The following question is considered: at which biaxial strain in the (0001) plane is a band gap of 1.42 eV obtained for ZnSnO3 (R-3), within 0.01 eV? It is answered by calculations with PBEsol in Quantum ESPRESSO 7.5. The settings open to calculation are restricted to 0, +0.5, +1 and +1.5 %.

The starting point is +0.5 %, for which 1.37 eV is found. The value obtained is too low. To establish which way to go, a further run is carried out at +1 %, which yields 1.32 eV. If the last two runs are joined by a straight line, the target is reached at about 0.00 %. The nearest setting that can be used is 0 %, where the value is 1.42 eV. This is within the tolerance, and the search ends.